At which biaxial strain in the (10-10) plane does HfSi4GeN8 (R3m) attain a density of 5.872 g/cm³ (tolerance 0.020 g/cm³)? This is addressed with GFN1-xTB calculations performed in tblite. Calculations are available only at the following settings: -3, -2, -1 and 0 %.

An initial run at 0 % gives 5.839 g/cm³. It is known that stretching a crystal usually lowers its density. As the value so far is too low, the search moves to -1 %, which gives 5.927 g/cm³. No setting meets the tolerance. The target of 5.872 g/cm³ lies between the results for -1 % and 0 %, which are neighbouring settings, but neither result is close enough. The closest is 0 %, at 5.839 g/cm³. Linear interpolation between the two places the target at about -0.4 %.